At which pressure does the volume per atom of KPb2PCl2 (P-6m2) reach 26.852 Å³, within 0.200 Å³? I answer this question with PBEsol calculations in VASP. The settings at which I am able to carry out runs are 0, 2, 4, 6 and 8 GPa.

My first run is at 0 GPa. The result is 28.147 Å³. My result is too high at this point. Since pressure lowers the volume per atom, the next setting should be 2 GPa. It gives 26.733 Å³. This is within the tolerance, so the search ends here. Interpolating between the runs, I would reach exactly 26.852 Å³ at about 1.83 GPa.